## Finding a crystal with a set density among crystals that contain oxygen

We are looking among 11 crystals that contain oxygen for one with a density of 7.5 g/cm³, to within 0.1 g/cm³. Each candidate is calculated separately with PBEsol in VASP 6.6.1.

Below is the mean atomic mass of each candidate, known before the search starts.

| candidate | structure | mean atomic mass (u) |
|---|---|---|
| MgZnGa2In2O8 | Pm | 42 |
| AlInO2 | R-3m | 43 |
| CuPb2TeO6 | I4/m | 70 |
| KHfTiBiO6 | F-43m | 57 |
| Sr2NbRuO6 | P4/mcc | 47 |
| La3Lu4YO12 | Pm | 70 |
| Ti4Al2CO | P-3m1 | 34 |
| CeFePO | P4/nmm | 61 |
| ZrHfSn2O6 | P4mm | 60 |
| Ba3CaTa2O9 | P6_3/mmc | 64 |
| KNaTaNbO6 | F-43m | 43 |

Earlier results tell us that for crystals that contain oxygen, the density is mostly higher when the mean atomic mass is higher. That guides the choice here. We start with AlInO2, which gives 6.2 g/cm³. To bring the value up we choose a higher mean atomic mass: KHfTiBiO6 has 57 u and gives 7.5 g/cm³. That is close enough to 7.5 g/cm³, and this crystal is the one we were after.